## Tuning the volume per atom of Sn2TeSeS2 (P3m1) by biaxial strain in the (0001) plane

The task is to find the biaxial strain in the (0001) plane that brings the volume per atom of Sn2TeSeS2 (P3m1) to 25.48 Å³ within 0.03 Å³. To this end, calculations were performed with PBE+D3(BJ) in VASP. Runs are possible at -0.75, 0, +0.75 and +1.5 % and at no other settings.

The initial run was made at -0.75 % and produced 25.06 Å³. Because stretching a crystal usually gives it more volume, a value that is too low indicates which side of the range to pursue. The run at +0.75 % was chosen on that basis and yields 25.49 Å³. The result is within the tolerance, so no further runs are required.